In this part we want to find which of 14 crystals that contain palladium has a transverse speed of sound of 2.79 km/s, within 0.08 km/s. The transverse speed of sound is calculated for one candidate at a time with PET-MAD-S 1.6 in UPET. We already have the mean atomic mass for all candidates. It is given in the following table.

```
candidate,structure,mean atomic mass (u)
PdPtGe,Amm2,125
PdPtSbAs,P3m1,125
CdPd2Pt,C2/m,130
Pd3PtSi3Ge,Pm,84
Ag2AuPd,Pmm2,130
Al5Pd,I4/mcm,40
La2Ga4Pd3Ir,P4mm,107
Ag3Pd3Sn2,Pmm2,110
Cu2PdO4,I4_1/a,43
ZrAlPd,Imma,75
CoPdSeO,R3m,65
Cu3Ag2PdSn2,Pm,94
MgPd,R-3m,65
CaPd,CsCl type,73
```

For crystals that contain palladium, a higher mean atomic mass usually goes along with a lower transverse speed of sound, based on earlier results. This helped us choose the next candidate.

First we calculated PdPtSbAs: 1.48 km/s. The value is below the target, so we picked CoPdSeO, which has a lower mean atomic mass (65 u). Its result is 2.42 km/s. A linear estimate based on the last two results gives a mean atomic mass of about 41 u. Of the remaining crystals, Al5Pd is closest at 40 u, and its result is 3.51 km/s. This is too high, so next we tried a crystal with a higher mean atomic mass: Cu2PdO4, whose mean atomic mass is 43 u. It gives 2.77 km/s. This crystal fits the target of 2.79 km/s, and the search ends after four runs.